**Screening crystals that contain aluminium for a desired minimum direct gap**

Among 11 crystals that contain aluminium, one with a minimum direct gap of 1.1 eV within 0.2 eV is sought. Candidates are calculated one after the other with G0W0@PBE using VASP. The crystal structures used in these calculations had previously been relaxed with PBE.

The following table lists the known mean atomic mass of each candidate.

```
candidate          mean atomic mass (u)
YAlO3 (R32)                       32.78
AlB2N3 (Cmc2_1)                   15.10
AlHO2 (Pmn2_1)                    15.00
AlGa2InO6 (P-3m1)                 37.72
AlBN2 (Cm)                        16.45
Ga3AlN4 (P3m1)                    36.52
ScAlBi2O6 (R3)                    58.59
Al2BAs2P (Imm2)                   40.93
Ba2NbAlO6 (Fm-3m)                 49.05
Al2SbP (P-4m2)                    51.67
GaAlN2 (Pmc2_1)                   31.18
```

In selecting candidates, use is made of the observation, based on earlier results for crystals that contain aluminium, that a higher mean atomic mass is mostly associated with a smaller minimum direct gap.

1. As the first candidate, Ga3AlN4 is calculated, yielding a minimum direct gap of 3.3 eV.
2. This value is too high, so a crystal with a higher mean atomic mass is considered next: Al2SbP, whose mean atomic mass is 51.67 u. It gives 1.2 eV.

The deviation from the target lies within the tolerance. This crystal is accordingly the one sought, found after two runs.